Locating a crystal with a set density among crystals of space group P3m1

Which of 16 crystals of space group P3m1 has a density of 6.746 g/cm³, within 0.200 g/cm³? Candidates are run in turn with PBEsol in Quantum ESPRESSO.

The table below gives the mean atomic mass of every candidate, known in advance.

```
candidate,mean atomic mass (u)
ScBAs2,51.40
CrCuTeSe,80.53
TiTaSi2C4,41.63
Al4Ga2As5N,53.00
AlGa5SbAs5,72.66
Sc2InN3,41.13
MgCoO2,28.81
Cr3PtTe3Se,101.60
MgZn2AsP,52.19
ZrSi5Ge3C3,40.46
YAl4BN6,24.31
Mg6SeS5,32.09
SiGePbC,79.98
NaLi5P2,14.95
GaAlAs2,61.64
InBSbN,65.35
```

Guiding rule, from earlier results for crystals of space group P3m1: the mean atomic mass and the density mostly rise together, so a higher mean atomic mass points to a higher density.

MgCoO2 is calculated first and gives 4.211 g/cm³.

Too low. Moving to a higher mean atomic mass, InBSbN (65.35 u) is calculated and yields 6.368 g/cm³.

Fitting a straight line to the last two results gives a mean atomic mass near 71.75 u. AlGa5SbAs5, with 72.66 u, is closest among those left and returns 5.093 g/cm³.

AlGa5SbAs5 deviates from the expected trend: its value moved away from the target. Mean atomic mass alone does not determine the outcome. Continuing. Since the result is below target, Cr3PtTe3Se is chosen for its higher mean atomic mass of 101.60 u. It gives 8.332 g/cm³.

A straight line through the last two results puts the target at a mean atomic mass of about 87.43 u. Of the remaining candidates, CrCuTeSe (80.53 u) is nearest. It gives 7.159 g/cm³.

The last two results, joined by a straight line, point to a mean atomic mass of roughly 73.11 u. Next: SiGePbC (79.98 u), result 6.775 g/cm³.

This is the crystal that was looked for, and the search ends.